Suppose we want the mean nearest-neighbour distance of ZnSiN2 (R3m) to be 1.7597 Å, within 0.0002 Å. At which thickness of a film with (11-20) faces does this happen? We find out through calculations with PET-OMAD-S, run in UPET 0.3.1. Only 4.6, 6.2, 7.7 and 9.3 Å are available as settings for the runs, and any answer must be chosen from among them.

We begin with a first run at 9.3 Å, which gives 1.7602 Å.

Since the first run sat at the edge of the available settings and its value was too high, all remaining candidates lie on one side. Of these, 6.2 Å comes next, and it gives 1.7483 Å.

The target is bracketed by the runs at 6.2 Å and 9.3 Å. A run at 7.7 Å, between them, gives 1.7596 Å.

The result lies within the tolerance, which means the search is finished. Reaching 1.7597 Å took three runs.